Screening of crystals of space group I4/mmm that contain selenium for maximum zone-centre phonon frequency without LO shift

The objective is to find, among 11 crystals of space group I4/mmm that contain selenium, a crystal whose maximum zone-centre phonon frequency without LO shift is 239.03 cm⁻¹ within 10.00 cm⁻¹. Each candidate is calculated separately with MACE-MPA-0 in MACE 0.3.16. Earlier calculations provide the mean nearest-neighbour distance for each candidate. These values are given in the following table.

```
candidate,mean nearest-neighbour distance (Å)
SnPb4Se5,3.07
Al2SeO2,2.13
Pb3SeO2,2.54
NaAgSe,2.62
SrLi2Ta2Se7,2.61
Sb2SeO2,2.46
ZnPb2Se3,2.63
Sc2SeO2,2.29
Bi2SeO2,2.53
As2SeO2,2.31
Zn4PbSe5,2.62
```

For crystals of space group I4/mmm that contain selenium, earlier results indicate that the maximum zone-centre phonon frequency without LO shift is mostly lower where the mean nearest-neighbour distance is larger. This trend is used to select the next candidate.

For SrLi2Ta2Se7, the first candidate, the calculated maximum zone-centre phonon frequency without LO shift is 318.51 cm⁻¹. To lower the result, the next crystal has a larger mean nearest-neighbour distance: ZnPb2Se3, at 2.63 Å. Its calculation gives 235.66 cm⁻¹. After two runs, ZnPb2Se3 is found to meet the target, with 235.66 cm⁻¹.